## Crystals that contain oxygen and the search for a wanted density

We look among 11 crystals that contain oxygen for one whose density equals 4.7 g/cm³ to within 0.2 g/cm³. Each candidate in turn receives a PET-OMAD-S calculation in UPET. We know the mean atomic mass of all candidates in advance, as the table below shows.

```
candidate           mean atomic mass (u)
MgZn5O6 (P3m1)                      37.3
Ti2FeRuO6 (R3)                      34.9
SrAgO2 (P4/mmm)                     56.9
Hf3GeO8 (Amm2)                      61.3
Ba2ZrTiO6 (Fm-3m)                   51.0
ZrHf3O8 (Pmmm)                      62.9
CrAg2O4 (Cmcm)                      47.4
WSn3O8 (Immm)                       55.7
BeO (P4_2/mnm)                      12.5
TaNbO5 (Pm)                         50.6
Sr2ScTaO6 (P4/mmm)                  49.7
```

Within crystals that contain oxygen, a crystal with a higher mean atomic mass mostly also has a higher density, according to earlier results. The choice of the next candidate rests on this. For Hf3GeO8, our first candidate, the calculation yields 9.5 g/cm³. Since the result exceeds the target, the next candidate has a lower mean atomic mass. We take Ti2FeRuO6 (34.9 u) and find 6.0 g/cm³. This result is too high, so we turn to a crystal with a lower mean atomic mass: BeO, whose mean atomic mass is 12.5 u. It gives 2.9 g/cm³. After three runs, the search ends without a match. The results so far, together with the rule that guides the search, place the wanted crystal at a mean atomic mass between 12.5 u and 34.9 u, but none of the untried candidates falls in that range. The closest result belongs to Ti2FeRuO6, at 6.0 g/cm³.